Here the goal is a volume per atom of 25.94 Å³ for Cd5Te4Se (I4/mmm), to within 0.08 Å³, by adjusting the pressure. I did the calculations with r2SCAN in VASP 6.6.1. Runs are only possible at 0, 1, 2, 3 and 4 GPa, so I'll stick to those.

First I tried 4 GPa. That gives 25.58 Å³.

At this point the value is too low. Since pressure lowers the volume per atom, I moved to 2 GPa, which gave 26.33 Å³.

The straight line through the last two results hits the target around 3.0 GPa. The closest setting is 3 GPa, and that gives 25.94 Å³.

That meets the target within the tolerance, after three runs.